Notes on biaxial strain in its plane and the target band gap of Mo4Se7S (single layer)

The band gap of Mo4Se7S (single layer) should come to 1.57 eV (tolerance 0.01 eV). The biaxial strain in its plane is varied, and each setting is calculated with PW91 in GPAW 26.7.0. Relaxation of the structures was done separately, with PBEsol, before the runs listed here. We can set up runs at -1, 0, +1 and +2 % and at no other setting.

Beginning with 0 %, the value comes out at 1.55 eV. Since the value is too low and the trend is unknown, a test run follows at +1 %: 1.47 eV. The last step went the wrong way. On the other side, at −1 %, the value is 1.57 eV. This meets the target of 1.57 eV. Search ends.

All runs described above are listed below in the order they were made.

```
strain (%)  band gap (eV)
0                    1.55
1                    1.47
−1                   1.57
```